Searching crystals of space group C2 for a target band gap

Which of 12 crystals of space group C2 has a band gap of 4.563 eV, within 0.100 eV? Each candidate is calculated in turn. The calculations use r2SCAN+rVV10 in VASP 6.6.1. Before these calculations, the structures had been relaxed with PBE. Each candidate's mean atomic mass is given in the following table.

```
candidate,mean atomic mass (u)
NaLiTaNbO6,40
SnSiO4,35
Si3Pb2C5,56
TiGe2O6,32
LuYTa2O8,63
SiGeSn2S8,50
Na2AlGaSi4O12,22
SiGe2SnS8,46
Ti2GeO6,29
GeSnO4,43
HfSn3O8,55
Ta3Si4Ge2,89
```

Earlier results cover crystals of space group C2. In them, a smaller band gap usually accompanies a higher mean atomic mass. That trend guides which candidate comes next.

NaLiTaNbO6 is calculated first. Its band gap is 4.245 eV. The result is too low. Next comes TiGe2O6, with a lower mean atomic mass of 32 u. Its value is 4.574 eV. This crystal is the one sought. The search ends.